At which strain along [100] under uniaxial stress does TiAl2 (Cmmm) have a volume per atom of 15.887 Å³, within 0.010 Å³? This is determined with PET-OMat-S calculations in UPET 0.3.1. Calculations can be set up at -2.4, -1.2, 0, +1.2 and +2.4 % and at no other settings.

A first calculation at −2.4 % yields 15.770 Å³. Stretching a crystal usually gives it more volume. As the value is too low, 0 % is the next setting to try. It gives 15.929 Å³.

Next is −1.2 %, between −2.4 % and 0 %, which bracket the target. It gives 15.855 Å³. Look at −1.2 % and 0 %. No other setting lies between them. The target of 15.887 Å³ falls between their results. But both results miss the tolerance. So the search ends with −1.2 % as the closest, at 15.855 Å³. Drawing a straight line between the two results gives about −0.7 %.